The task is to find the strain along [010] under uniaxial stress at which Hg4GeSnSe8 (C2) has a density of 6.840 g/cm³. A deviation of 0.007 g/cm³ is allowed. Each run uses r2SCAN in the unnamed code. Only a fixed set of settings is available. These are 0, +1.2, +2.4 and +3.6 %.

The first run is at +1.2 %. It gives 6.819 g/cm³. So far the result is too low. Since stretching a crystal usually lowers its density, we move to 0 %. The result is 6.854 g/cm³. The settings 0 % and +1.2 % are neighbours. The target of 6.840 g/cm³ lies between their results. Neither result is within the tolerance. The closer one is 0 %, with 6.854 g/cm³. A straight line between the two results reaches 6.840 g/cm³ at about +0.5 %.